# Adjusting the strain along [0001] under uniaxial stress to reach a target minimum direct gap in Zn2SeS (R3m)

For Zn2SeS (R3m), we want to find the strain along [0001] under uniaxial stress at which the minimum direct gap comes to 2.116 eV, within 0.010 eV. We answer this with calculations using r2SCAN in GPAW 26.7.0. The crystal structures used here were relaxed beforehand with a different method, PBEsol. Only the following settings are open to us for calculations: -1.2, 0, +1.2 and +2.4 %. Any answer must come from one of these.

As a starting point we choose 0 %, and the calculation gives 2.096 eV. This is too low. From one run alone we cannot tell which way to move, so a second run is made at −1.2 %. It gives 2.149 eV. Between −1.2 % and 0 % there is no further setting to try, and the target of 2.116 eV falls between their results. Since neither lies within the tolerance, no setting matches. Of the two, 0 % comes closest, giving 2.096 eV. Joining the two results by a straight line, we would reach the target at about −0.5 %.